Looking through crystals of space group Fmm2 for the required band gap

The task is to find, among 11 crystals of space group Fmm2, a crystal whose band gap is 1.8 eV to within 0.1 eV. Each candidate is calculated separately using VASP with rev-vdW-DF2. Earlier calculations already provide the mean nearest-neighbour distance of each candidate. I list these values here.

<table>
<tr><th>candidate</th><th>mean nearest-neighbour distance (Å)</th></tr>
<tr><td>InB2P3</td><td>1.9620</td></tr>
<tr><td>Al2B3N5</td><td>1.5220</td></tr>
<tr><td>Sn8SeS7</td><td>2.6189</td></tr>
<tr><td>Sr2Pb2SO3</td><td>2.4624</td></tr>
<tr><td>BN</td><td>1.4491</td></tr>
<tr><td>B8AsN7</td><td>1.4974</td></tr>
<tr><td>Cr3InCl4O4</td><td>2.1205</td></tr>
<tr><td>In2B3N5</td><td>1.5743</td></tr>
<tr><td>Te2S</td><td>2.4947</td></tr>
<tr><td>BSb</td><td>2.1487</td></tr>
<tr><td>AlB2As3</td><td>2.0213</td></tr>
</table>

Earlier results for crystals of space group Fmm2 show that those with a larger mean nearest-neighbour distance mostly have a smaller band gap, and I used this to guide my choice. Starting with Sr2Pb2SO3, I get 0.6 eV for the band gap. Since the result is too low, I moved to AlB2As3, whose mean nearest-neighbour distance is smaller at 2.0213 Å. The result is 0.0 eV. The result for AlB2As3 moved away from the target, against the rule of thumb, so the mean nearest-neighbour distance is not all that counts. I continue the search. Since the result is too low, I moved to BN, whose mean nearest-neighbour distance is smaller at 1.4491 Å. The result is 3.4 eV. The value is above the target. I therefore chose In2B3N5, with its larger mean nearest-neighbour distance of 1.5743 Å, and got 1.9 eV. This is the crystal I was looking for, so the search ends after four runs.